At which strain along [001] under uniaxial stress does the transverse strain of AlGaInSb3 (Cm) reach -1.0 %, within 0.1 %? We answer this with PBEsol calculations in SIESTA. We can run calculations at -3, -1.5, +1.5 and +3 %, and at no other settings.

We start at -3 %, which gives 1.0 %.

It is well established that a crystal that is stretched in one direction usually shrinks across it. With the current value too high, the sensible next choice is +1.5 %, and it yields -0.5 %.

A straight line through the last two runs reaches the target at about +3.0 %. The nearest available setting is +3 %, which gives -1.0 %.

The result falls within the tolerance, which completes the search in three runs.